We look for a crystal among 13 crystals of space group P-3m1 whose volume per atom is 20.301 Å³, to within 0.500 Å³. Each candidate is calculated in turn with rev-vdW-DF2, using Quantum ESPRESSO 7.5. The following table lists the candidates together with their known mean atomic mass.

```
candidate    mean atomic mass (u)
Mg3H4O5                        13
ZrTeSe                         99
Mo3Te2Se4                      95
SnTeSe                        108
ZrPtS4                         69
TiTeSe                         85
Sn3Te2Se                      115
GeAs4Te6S                      97
SrSi2Pb2                      112
Sc2GeSb2Se7                    80
HfTeSe                        128
GaCBr                          54
Hf2TaSe6                      112
```

Since earlier results for crystals of space group P-3m1 show that a higher mean atomic mass mostly goes with a larger volume per atom, the mean atomic mass serves as a guide in this search.

Starting with GaCBr, we obtain a volume per atom of 17.249 Å³. Since the value is too low, the next candidate is ZrPtS4, with a higher mean atomic mass of 69 u. Its result is 20.509 Å³. This crystal therefore meets the requirement, which completes the search.